The question was at which pressure the lattice parameter a of RuSi (CsCl type) would be 2.8913 Å, with a tolerance of 0.0020 Å. It was answered by runs with PBEsol in ABINIT 10.8.3. At no setting other than 0, 3, 6 and 12 GPa was a run possible.

Starting at 3 GPa, the calculation returned 2.9009 Å. The result up to this point was too high. Because pressure usually shortens the lattice parameters, the setting was changed to 12 GPa. This gave 2.8727 Å. From the last two runs, a linear estimate placed the target at roughly 6.1 GPa. The nearest setting available was 6 GPa, which gave 2.8910 Å. With this value inside the tolerance, the search was complete after three runs.